This section describes a search for the strain along [1-100] under uniaxial stress at which the calculated uniaxial stress of BN (P6_3/mmc) equals 10.8 GPa within 2.0 GPa. All runs used GFN1-xTB as implemented in tblite. Runs are available at -3, -1.5, +1.5 and +3 % and at no other settings.

At -3 %, the calculated value is -24.2 GPa. Because more stretching needs more tensile stress, a result that is too low points towards +1.5 %. The calculation at that setting gives 11.3 GPa. With the target of 10.8 GPa now matched within the tolerance, the search ends after two runs.